For Ga2In2SbAs3 (R3m), the strain along [0001] under uniaxial stress was sought at which the volume per atom equalled 27.60 Å³ to within 0.02 Å³. The runs used WC in SIESTA. The workflow allowed runs at -1.5, -0.75, 0, +0.75 and +1.5 % and at no other settings.

The first run, at 0 %, gave 27.50 Å³. The current value was too low, and stretching a crystal usually gives it more volume. Accordingly, +0.75 % was chosen as the next setting. Its run gave 27.61 Å³. This was within the tolerance of the target, and the search ended after two runs.